## A worked example: the mean nearest-neighbour distance of NbAl4Mo (F222) as a function of the pressure

Using PBE in Quantum ESPRESSO, we will search for the pressure at which the mean nearest-neighbour distance of NbAl4Mo (F222) comes to 2.62 Å, allowing a deviation of 0.01 Å. Before you choose, check which settings are available. The calculations exist only for 0, 5, 10 and 15 GPa.

As a first run, we take 0 GPa. This gives 2.70 Å. So far the value is too high. Since pressure usually brings the atoms closer together, the next setting should lie on the side this points to, so we try 10 GPa. It gives 2.65 Å. A straight line through the last two runs reaches the target at about 16.0 GPa. The nearest available setting is 15 GPa, which gives 2.62 Å. This result is close enough to the target of 2.62 Å, and the search stops here after three runs.